The task is to find which of 11 crystals that contain zinc has a band gap of 2.241 eV, within 0.100 eV. The band gap is calculated for one candidate at a time with sX-LDA in VASP 6.6.1. All calculations start from geometries relaxed with PBEsol.

For all candidates, the mean atomic mass is available in advance. The values are as follows.

| candidate | structure | mean atomic mass (u) |
|---|---|---|
| ZnCu2SiS4 | I-4 | 44 |
| ZnSe | P6_3/mmc | 72 |
| Zn4Ge2SnPbAs8 | C2 | 83 |
| Zn2GePbAs4 | C2 | 89 |
| Zn4Te2SeS | Cm | 78 |
| Zn2GeSnAs4 | I-4 | 78 |
| ZnSnF6 | R-3 | 37 |
| ZnS | P6_3/mmc | 49 |
| ZnBe3Cd2Te3Se3 | P31m | 78 |
| ZnO | P6_3/mmc | 41 |
| Zn2Cu4SiGeS8 | C2 | 46 |

Among crystals that contain zinc, a higher mean atomic mass has in earlier results mostly gone with a smaller band gap, and the selection is made accordingly.

For Zn2GeSnAs4, the first candidate, the calculation gave 0.704 eV. As the value is too low, the search moved to a lower mean atomic mass, choosing ZnSe (72 u). The calculation gave 0.850 eV. The result falls short of the target. The next candidate is therefore ZnS, whose mean atomic mass is lower at 49 u. Its result was 2.064 eV. Drawing a straight line through the previous two results pointed to a mean atomic mass of about 46 u. Among those left, Zn2Cu4SiGeS8 (46 u) was closest. Its result was 2.176 eV. Zn2Cu4SiGeS8 meets the target of 2.241 eV, with 2.176 eV. The search took four runs.